For PbTiO3 (P4mm), we search for the biaxial strain in the (110) plane that brings the band gap to 1.902 eV. A result within 0.010 eV counts as a match. The method is r2SCAN, and the program is the unnamed code. The runs are limited to -3.6, -2.4, -1.2 and 0 %.

We start at 0 %. The result is 2.148 eV. The search started at one end of the range, and the result was too high. That leaves only the settings on one side. I chose −2.4 % for the next run. The result was 2.017 eV. The last two runs give a linear estimate of about −4.5 %. The nearest available setting is −3.6 %. It gives 1.906 eV. This is within the tolerance, and the search is finished.